Using VASP and r2SCAN, we look for the share of Cd replaced by Hg at which the calculated mean nearest-neighbour distance of ZnCd5Te3Se3 (Cm) equals 2.6629 Å, allowing a deviation of 0.0004 Å. You are limited to the settings 0, 20, 60, 80 and 100 %, and no runs can be made at values in between.

A first run at 80 % gives a value of 2.6704 Å. The value lies above the target. Since one run does not show the direction, we try 60 % next, which gives 2.6669 Å. If we draw a straight line through the two most recent results, it meets the target near 37 %. We therefore run at 20 %, the closest setting we can use, and get 2.6648 Å. That moved us towards the target without reaching it, so the next run is further on, at 0 %. It gives 2.6629 Å. The result is within the accepted tolerance, so we can stop.